For NbPS4 (I-4), the biaxial strain in the (001) plane is sought at which the strain normal to the plane equals -2.0 % to within 0.2 %. The strain normal to the plane is calculated with PBEsol using the unnamed plane-wave code. Calculations could be carried out only at the following settings: -2, -1, +1 and +2 %.

The first run, at -1 %, gave 1.0 %. Since the value so far is too high and a crystal that is stretched in a plane usually gets thinner across it, the search continued with +2 %. This run gave -2.1 %. The target is thus met within the tolerance, and the search concludes.